The search seeks, among 12 crystals that contain phosphorus, one with a minimum direct gap of 2.114 eV to within 0.060 eV, calculating each candidate in turn with PBEsol+D3 in GPAW. The crystal structures were relaxed beforehand with PBE. For each candidate the mean atomic mass is known beforehand:

```
candidate      structure  mean atomic mass (u)
Mg2BeAsP            P3m1                  32.7
Al3Ga3Sb3As2P       P31m                  69.7
Si2P2O            Cmc2_1                  26.8
Mg2CdAsP            P3m1                  53.4
AlIn2AsP2           P3m1                  65.6
BaZnPF            P4/nmm                  63.2
Al2In2SbAs2P        Pmm2                  73.3
Al4Sb3P             Amm2                  63.0
Mg2ZnAsP            P3m1                  44.0
CdHgPCl             Pmm2                  94.9
GaAlP2             P-4m2                  39.7
Au2AsPO8              C2                  52.3
```

Candidates are selected according to a trend among crystals that contain phosphorus: earlier results show that a higher mean atomic mass mostly goes with a smaller minimum direct gap. Starting with CdHgPCl, the result is 1.122 eV. To raise the result, AlIn2AsP2, with a lower mean atomic mass of 65.6 u, is calculated next: 0.755 eV. The value for AlIn2AsP2 runs against the expected trend, and mean atomic mass alone does not determine the outcome. Since the value is too low, Mg2BeAsP follows, with its lower mean atomic mass of 32.7 u. The result is 2.082 eV. It is thus the crystal sought, found after three runs.